Finding the pressure at which CuPt (R-3m) has the desired density

Calculations with PET-OMAD-S, run in UPET, are used to find the pressure that gives CuPt (R-3m) a density of 16.72 g/cm³ within 0.04 g/cm³. The available settings are limited to 0, 3, 6, 9 and 12 GPa, and no runs can be made at other values.

The first run, at 0 GPa, gives 16.05 g/cm³.
The value obtained is too low. Physically, pressure raises the density. The search accordingly proceeds to 3 GPa, with a result of 16.28 g/cm³.
Drawing a straight line through the last two results places the target at about 8.7 GPa. The run is made at 9 GPa, the nearest setting, and gives 16.70 g/cm³.
Since this is within the tolerance, the search is closed, having taken three runs in total.